Question: at which pressure does the minimum direct gap of GaInO3 (P6_3/mmc) reach 3.92 eV, within 0.02 eV? Calculations with GLLB-SC in GPAW 26.7.0 answer it. Structures were relaxed with PBEsol before these calculations. Runs are available only at 0, 3, 6 and 9 GPa.

Starting at 0 GPa gives 3.77 eV.

The first run used the setting at the end of the range, and its value was too low. Only settings on one side remain. The next run uses 3 GPa and gives 3.93 eV.

This meets the target. At 3 GPa the value is 3.93 eV. The search took two runs.

For exactly 3.92 eV, interpolation between runs gives about 2.81 GPa.